# Finding the biaxial strain in the (0001) plane that gives V2CO (R-3m) a target density

We want to find the biaxial strain in the (0001) plane that brings the density of V2CO (R-3m) to 5.84 g/cm³, give or take 0.01 g/cm³, using PBE in CP2K 2026.2. Runs can be done at -1, 0, +1 and +2 %, but not at any setting in between or beyond.

Our starting point is 0 %, which gives 5.76 g/cm³. So far the value is too low. Since stretching a crystal usually lowers its density, the next setting to try is -1 %, which gives 5.84 g/cm³. That is close enough to the target of 5.84 g/cm³, so the search ends after two runs.